Calculations with PBEsol in VASP 6.6.1 are used to find, among 11 crystals of space group I-4m2, a crystal whose bulk modulus equals 160.74 GPa to within 4.00 GPa. Only one candidate is calculated at a time.

The candidates are listed below together with their formation energy, taken from earlier calculations.

```
candidate	formation energy (eV/atom)
AlIn2AsP2	-0.2986
NbGaO4	-2.3752
Mg3Se2S	-1.2753
LuYV2O8	-3.0960
LaLuV2O8	-3.1026
GaSb	0.0095
SiGe5	0.0065
SrLiGaP2	-0.7856
NbMnO4	-2.2737
KLiCdTe2	-0.8268
Zn2BeSeS2	-0.8086
```

Earlier results for crystals of space group I-4m2 show that those with a higher formation energy mostly have a lower bulk modulus. This was used to guide the choice of candidates.

Starting with NbGaO4, a value of 179.46 GPa is obtained. With the result above the target, NbMnO4 is selected next for its higher formation energy of -2.2737 eV/atom. This yields 158.16 GPa. As this value lies within the tolerance of the target, the search among the crystals was concluded with this candidate.